Al2O3 (R-3c): finding the biaxial strain in the (0001) plane that gives a target band gap

The question addressed by these PBE calculations in GPAW is at which biaxial strain in the (0001) plane the band gap of Al2O3 (R-3c) equals 5.50 eV, within a tolerance of 0.04 eV. Only the settings -1.6, -0.8, 0, +0.8 and +1.6 % were available for the runs.

At 0 %, the first calculation gives a value of 5.76 eV. The value is above the target. Since one run alone does not indicate the direction, a second calculation follows at -0.8 %, yielding 5.91 eV. A straight line through the last two runs reaches the target at about +1.39 %. The nearest available setting is +1.6 %, which gives 5.29 eV. From the last two runs, a linear estimate puts the target at about +0.79 %. The closest setting available is +0.8 %, and there the result is 5.52 eV. Since this falls within the tolerance, the search is finished.

All runs are collected in the following table in the order in which they were carried out.

| strain (%) | band gap (eV) |
|---|---|
| 0 | 5.76 |
| -0.8 | 5.91 |
| 1.6 | 5.29 |
| 0.8 | 5.52 |